The aim is to find the pressure at which the Fermi velocity of NiS (NiAs type) reaches 3.660 ×10⁵ m/s, to within 0.009 ×10⁵ m/s. This is answered with r2SCAN calculations in the unnamed plane-wave code. The set of permitted settings is limited to 0, 5, 10 and 15 GPa, and any run must use one of these.

Run one is made at 10 GPa and gives 3.633 ×10⁵ m/s. This is below the target, and a single run does not show which way to move, so a second run is made at 5 GPa. It gives 3.589 ×10⁵ m/s. The last two points, joined by a straight line, meet the target at around 13.1 GPa. Taking the nearest available setting, 15 GPa, the result is 3.679 ×10⁵ m/s. No setting meets the tolerance. The target of 3.660 ×10⁵ m/s lies between the results for the neighbouring settings 10 GPa and 15 GPa, but neither is close enough. The nearer is 15 GPa, at 3.679 ×10⁵ m/s. A straight line between the two results reaches the target at about 12.9 GPa.